At which share of Si replaced by Sn does the lattice parameter a of Si (diamond) reach 5.6204 Å, within 0.0600 Å? We answer this with PBE calculations in GPAW. Only the settings 0, 12.5, 62.5, 75 and 100 % are available for runs.

At 100 %, the calculation gives 6.6348 Å. 75 % is tried next and gives 6.3461 Å. It was the only direction left, because the first run used an extreme setting and its value was too high. From a linear estimate the target lies at about 12 %. Running at the nearest setting, 12.5 %, yields 5.6161 Å. This is within the tolerance, so the search ends.